Among 11 crystals that contain aluminium, I looked for one with a formation energy of -0.572 eV/atom (within 0.090 eV/atom), calculating candidates one by one with MACE-MPA-0 in MACE 0.3.16.

From earlier calculations, the mean nearest-neighbour distance is already available for all candidates:

| candidate | mean nearest-neighbour distance (Å) |
|---|---|
| Li4AlGa3O8 (C2) | 1.86 |
| AlNi3Bi (P-6m2) | 2.43 |
| LaTa2AlO8 (P2) | 1.95 |
| HfVAl2Sb2 (F222) | 2.81 |
| Al12Ag3Au (Im-3m) | 2.86 |
| AlGa5BiAs5 (P3m1) | 2.50 |
| Al3NiCuRh (Amm2) | 2.47 |
| AlGaIn3Sb5 (Cm) | 2.74 |
| Ti2Al3Co (Pmm2) | 2.65 |
| Nb3Al5 (Pmmm) | 2.76 |
| Al3CoNi4Si2 (Amm2) | 2.41 |

The choice of the next candidate is guided by earlier results for crystals that contain aluminium, in which a larger mean nearest-neighbour distance mostly coincided with a higher formation energy. The calculation for Nb3Al5, the first candidate, gives -0.322 eV/atom. The value is too high. Moving to a smaller mean nearest-neighbour distance, the next candidate was Ti2Al3Co, with 2.65 Å, and it gave -0.393 eV/atom. A linear estimate from the last two points places the target near a mean nearest-neighbour distance of 2.37 Å. The closest remaining candidate is Al3CoNi4Si2, at 2.41 Å, which yielded -0.552 eV/atom. That matches the target of -0.572 eV/atom, so this crystal is the one looked for.